At which strain along [0001] under uniaxial stress does the transverse strain of Si9Ge5 (R3m) come to 0.11 %, to within 0.03 %? Calculations with LDA in SIESTA 5.4.2 are used to find out. Only the settings -1.5, -0.75, +0.75 and +1.5 % can be run.

A first calculation at −1.5 % yields 0.26 %. A crystal that is stretched in one direction usually shrinks across it, and the value so far is too high. The next run accordingly uses +0.75 % and yields −0.13 %.

The linear estimate is −0.63 %. The next run is therefore at −0.75 %, and it gives 0.13 %. This is within the tolerance, and the search ends.